Which of 9 crystals that contain phosphorus has a minimum direct gap of 0.506 eV, within 0.100 eV? To answer this, we run WC calculations in SIESTA, one candidate at a time. For the geometry, we rely on a prior relaxation with PBEsol. Each candidate comes with a known mean atomic mass, listed in the table below.

| candidate | structure | mean atomic mass (u) |
|---|---|---|
| Ga5SbAs2P2 | Imm2 | 68 |
| AlGa2AsP2 | P3m1 | 51 |
| GaIn4P5 | R3m | 68 |
| Al5SbAs2P2 | Imm2 | 47 |
| Cs2PNO6 | Pm | 41 |
| Ga5As4P | R3m | 68 |
| SiP2O7 | P6_3/m | 20 |
| Al4GaInP6 | C222 | 40 |
| AlIn5P6 | P-4m2 | 66 |

To choose the next candidate, I rely on earlier results for crystals that contain phosphorus: those with a higher mean atomic mass mostly have a smaller minimum direct gap. The search opens with Al5SbAs2P2, which gives 0.976 eV. This is above the target, so we pick a crystal with a higher mean atomic mass next: AlIn5P6, with a mean atomic mass of 66 u. It gives 0.998 eV. For AlIn5P6, the result departs from the target, which the rule of thumb does not predict. Other factors besides the mean atomic mass play a role, so we continue. Since the last value is too high, the next candidate is Ga5SbAs2P2, with a higher mean atomic mass of 68 u. We obtain 0.458 eV. This matches 0.506 eV within the tolerance, so the search ends here after three runs.